Determination of the biaxial strain in the (001) plane at which La2TaAsO8 (Cm) attains a target volume per atom

For La2TaAsO8 (Cm), the biaxial strain in the (001) plane giving a volume per atom of 12.967 Å³, with a tolerance of 0.010 Å³, was searched for. The calculations were carried out at the CHGNet 0.3.0 level using the chgnet package. Only the settings -3, -2, -1 and 0 % can be used for the runs.

The search was started at 0 %. The result was 13.243 Å³. So far the result is too high. It is known that stretching a crystal usually gives it more volume. Accordingly, -1 % is chosen as the next setting, and 13.138 Å³ is obtained. According to a straight line through the last two runs, the target lies at about -2.6 %. The closest setting available, -3 %, gave 12.969 Å³. The target of 12.967 Å³ is thus met within the tolerance, and the search is ended after three runs.